The task was to find a crystal with a volume per atom of 23.123 Å³, within 0.400 Å³, among 12 crystals that contain selenium. Calculations used LDA in SIESTA, one crystal after another.

The table below lists the known mean atomic mass of each candidate.

```
candidate	structure	mean atomic mass (u)
HgSe	zinc blende	140
ZrSn3Te3Se5	P3m1	102
Li2Se	antifluorite	31
MgSe	P6_3mc	52
Cd2Sn2SeS3	Cm	80
WMoSe4	Pmn2_1	99
HfSnSe2S2	P2/m	87
PtMoSe4	P3m1	101
Zr2Pb2Te3Se3	Amm2	122
ScGeSe2I	I-4m2	80
VSnSeS3	P3m1	57
Cd6Se5S	P3m1	92
```

For crystals that contain selenium, earlier data linked mean atomic mass and volume per atom. A higher mean atomic mass mostly came with a larger volume per atom. That guided which candidate we tried.

First came Li2Se. Its volume per atom was 16.989 Å³. That was too low. So a crystal with a higher mean atomic mass came next: Cd2Sn2SeS3, with 80 u. It gave 22.152 Å³. A straight line through the last two results put the target at a mean atomic mass of about 89 u. Of the crystals left, HfSnSe2S2 came nearest, with 87 u. It gave 22.846 Å³. The crystal matched the target. We stopped here.